Target: an electron affinity of 4.056 eV for GaSe (P6_3/mmc), within 0.010 eV. Variable: number of layers. Method: PBE+D3(BJ) in VASP 6.6.1. Only the following settings are available: 1, 2, 3 and 4 layers.

The first run is at 2 layers. It gives 3.982 eV. Too low. A single run cannot tell which way to go. The next run is at 3 layers: 4.057 eV. This lies within the tolerance. The search ends.